**Adjusting the biaxial strain in the (0001) plane to set the birefringence of KNbO3 (R3m)**

The aim here is to find the biaxial strain in the (0001) plane at which KNbO3 (R3m) has a birefringence of -0.11, to within 0.01, using PBEsol in VASP. The choice is restricted to the settings -2, -1, 0, +1 and +2 %, since runs are possible at these values only.

A first calculation at -1 % yields -0.07.

The result lies above the target. To learn which way to go, we add a run at 0 %, which gives -0.09.

A linear estimate from the last two results puts the target near +1.0 %. We therefore run at +1 %, the closest available setting, and obtain -0.11.

That is within the tolerance, so the search stops here.